### A search for a wanted density of states near the Fermi level among crystals of space group P-6m2 that contain chlorine

Which of 12 crystals of space group P-6m2 that contain chlorine has a density of states near the Fermi level of 0.53 states/eV per atom, within 0.01 states/eV per atom? Calculations in FLEUR with LDA answer this, one candidate after another. Before these calculations, the structures were relaxed with another method. That method was PBE+D3(BJ).

The table below lists the mean atomic mass of each candidate. These values are already known.

| candidate | mean atomic mass (u) |
|---|---|
| ScNbAs2Cl2 | 60 |
| NbSbAs2Cl2 | 73 |
| NbBiAs2Cl2 | 87 |
| WMoP2Cl2 | 69 |
| VWAs2Cl2 | 76 |
| BiSbAs2Cl2 | 92 |
| TaBi2SbCl2 | 132 |
| NbFeAs2Cl2 | 62 |
| LiNbNCl | 37 |
| TaWAs2Cl2 | 98 |
| TaAsCl | 97 |
| ReMoP2Cl2 | 69 |

We use a rule from earlier results for crystals of space group P-6m2 that contain chlorine. In these crystals, the density of states near the Fermi level mostly falls as the mean atomic mass rises. So a higher mean atomic mass points to a lower density of states near the Fermi level. The search begins with TaAsCl, which gives 0.45 states/eV per atom. The result is too low. The search moves to a lower mean atomic mass. The next candidate is VWAs2Cl2, at 76 u. It yields 0.62 states/eV per atom. A linear estimate from the last two results points to a mean atomic mass of about 87 u. The closest remaining candidate is NbBiAs2Cl2, with 87 u. Its result is 0.56 states/eV per atom. Drawing a straight line through the two latest results gives a mean atomic mass of about 93 u. The nearest candidate left is BiSbAs2Cl2, with a mean atomic mass of 92 u. Its result is 0.54 states/eV per atom. This crystal meets the target within the tolerance. No further candidates are needed.